Which of these 10 crystals of space group I-42d has a volume per atom of 20.33 Å³, within 0.50 Å³? To find out, I calculate the volume per atom for one candidate at a time with PBEsol in Quantum ESPRESSO.

We already know the mean atomic mass of all the candidates. They are listed here:

\begin{tabular}{lr}
\hline
candidate & mean atomic mass (u) \\
\hline
GeSn2N4 & 52 \\
LiAlS2 & 25 \\
CO2 & 15 \\
Be2TeSe & 56 \\
KInSe2 & 78 \\
GeSnAs2 & 85 \\
MgSiAs2 & 51 \\
ZnGeAs2 & 72 \\
GaAlN2 & 31 \\
GaAlP2 & 40 \\
\hline
\end{tabular}

Among crystals of space group I-42d, a higher mean atomic mass has mostly gone with a larger volume per atom in earlier results. That helped decide which candidate to try.

First came MgSiAs2. Its volume per atom came out at 23.38 Å³. The result lies above the target. The next candidate was GaAlP2, with a lower mean atomic mass of 40 u, and it gave 20.30 Å³. That matches the target of 20.33 Å³ within the tolerance, so this is the crystal I was looking for. It took two runs to find it.